The search covers 10 crystals with the spinel structure that contain sulfur and stops at one whose maximum zone-centre phonon frequency without LO shift is 351 cm⁻¹, within 4 cm⁻¹. Calculations use PBEsol in VASP, one candidate per run. For each candidate, the bulk modulus is already known from earlier calculations:

```json
[
  {"candidate": "La2CdS4", "bulk modulus (GPa)": 59.4},
  {"candidate": "Ga2CdS4", "bulk modulus (GPa)": 82.1},
  {"candidate": "ZnAl2S4", "bulk modulus (GPa)": 93.1},
  {"candidate": "MgSc2S4", "bulk modulus (GPa)": 75.5},
  {"candidate": "In2CdS4", "bulk modulus (GPa)": 72.5},
  {"candidate": "Y2MgS4", "bulk modulus (GPa)": 66.6},
  {"candidate": "Lu2ZnS4", "bulk modulus (GPa)": 78.0},
  {"candidate": "MgAl2S4", "bulk modulus (GPa)": 85.0},
  {"candidate": "CaAl2S4", "bulk modulus (GPa)": 75.8},
  {"candidate": "Al2CdS4", "bulk modulus (GPa)": 87.3}
]
```

In crystals with the spinel structure that contain sulfur, the maximum zone-centre phonon frequency without LO shift is mostly higher when the bulk modulus is higher, as earlier results show. The search uses this trend to pick candidates.

First calculated is Y2MgS4. Its maximum zone-centre phonon frequency without LO shift comes out as 329 cm⁻¹. The result lies below the target. Next is MgSc2S4, whose bulk modulus of 75.5 GPa is higher, and the calculation gives 364 cm⁻¹. The last two results define a straight line that meets the target at a bulk modulus of about 72.2 GPa. The nearest remaining candidate, In2CdS4 at 72.5 GPa, yields 351 cm⁻¹. The result is close enough to the target, and the search stops at this crystal.